Finding a crystal with a wanted band gap among crystals that contain platinum

Among 13 crystals that contain platinum, which reaches a band gap of 1.5 eV to within 0.1 eV? Calculations with GPAW 26.7.0 at the HSE06@PBE level, one crystal at a time, decide it. These calculations use structures relaxed with PBE+D3(BJ).

The mean atomic mass is already known for all candidates:

\begin{tabular}{lr}
\hline
candidate & mean atomic mass (u) \\
\hline
HfPt2SnS8 (C2/m) & 79 \\
PtO2 (CdI2 type) & 76 \\
ZrPtS4 (P2/m) & 69 \\
Pt2Sn2SeS7 (P3m1) & 78 \\
PtSnSe2S2 (P-3m1) & 89 \\
Hf2PtSnS8 (P2/m) & 77 \\
ZrPtP2Br2 (Pm) & 85 \\
Pt2SnSe3S3 (Cm) & 94 \\
PdPtCl4 (Pc) & 74 \\
Hf4PtSe2S8 (Cm) & 88 \\
PtS2 (P6\_3mc) & 86 \\
HfPt2Se6 (C2/m) & 116 \\
ZrPtSe2S2 (Pm) & 85 \\
\hline
\end{tabular}

Following earlier results for crystals that contain platinum, in which a higher mean atomic mass mostly came with a smaller band gap, the choice is made accordingly.

We start with PtS2, which gives 1.1 eV.

Too low. Next is HfPt2SnS8, with the lower mean atomic mass of 79 u, giving 1.2 eV.

Since the value is too low, we pick PdPtCl4 with its lower mean atomic mass (74 u) and obtain 2.2 eV.

The last two results, joined by a straight line, suggest a mean atomic mass of roughly 78 u. The remaining candidate nearest to it, Pt2Sn2SeS7 at 78 u, yields 1.1 eV.

From a straight line through the last two points, the mean atomic mass should be near 77 u. We choose Hf2PtSnS8, with 77 u, and obtain 1.5 eV.

The result is within tolerance, so this is the crystal sought, and the search ends after five runs.